In this example, the question is at which biaxial strain in the (110) plane the strain normal to the plane of KLaZrSnO6 (I-4) reaches 1.5 %, within 0.1 %. To answer it, we run calculations with PBEsol in VASP 6.6.1. You cannot pick any value you like here. Runs are possible at -2, -1, +1 and +2 %, and at no other settings.

The first calculation, at +2 %, gives -1.4 %. So far the value is too low. Since a crystal that is stretched in a plane usually gets thinner across it, the next setting should lie on the side this points to, so we try +1 %. It gives -0.7 %.

A straight line through the last two runs reaches the target at about -2.1 %. The nearest available setting is -2 %, which gives 1.5 %. This result is close enough to the target of 1.5 %, and the search stops here after three runs.

Here is a summary of all the runs, arranged in the order in which they were performed.

| strain (%) | normal strain (%) |
|---|---|
| 2 | -1.4 |
| 1 | -0.7 |
| -2 | 1.5 |